This search looks among 13 crystals that contain zirconium for one with a density of states at the Fermi level of 0.37 states/eV per atom, within 0.02 states/eV per atom. Candidates are calculated one by one with PBEsol in VASP. For each candidate, the known mean atomic mass is shown in the table.

| candidate | structure | mean atomic mass (u) |
|---|---|---|
| ZrTi2Co2 | I4/mmm | 61.0 |
| Sr2ZrNbO6 | P4/mmm | 45.5 |
| SrZrC4 | C2/m | 37.8 |
| Zr2P2S | P6_3/mmc | 55.3 |
| ZrHfN | Pmn2_1 | 94.6 |
| EuZrC4 | C2/m | 48.5 |
| ZrCo2Si2 | I4/mmm | 53.1 |
| ScZr3HfAlN2 | P3m1 | 69.0 |
| KZr2FeO6 | P4/mmm | 37.3 |
| SrZrOsPbO6 | I-4 | 67.2 |
| ZrTaC2 | P4/mmm | 74.0 |
| LaZrC4 | C2/m | 46.4 |
| Zr3O | R-3c | 72.4 |

Among crystals that contain zirconium, a higher mean atomic mass mostly goes with a higher density of states at the Fermi level. This follows from earlier results and guides the search.

The first candidate is ZrCo2Si2. Its density of states at the Fermi level comes out at 0.49 states/eV per atom. This is too high, so the next candidate has a lower mean atomic mass: LaZrC4, with 46.4 u. It gives 0.25 states/eV per atom. By a linear estimate, the target needs a mean atomic mass of about 49.8 u. Among the remaining crystals, EuZrC4 is closest at 48.5 u. Its result is 0.37 states/eV per atom. With 0.37 states/eV per atom, EuZrC4 meets the target. In total, three runs were made.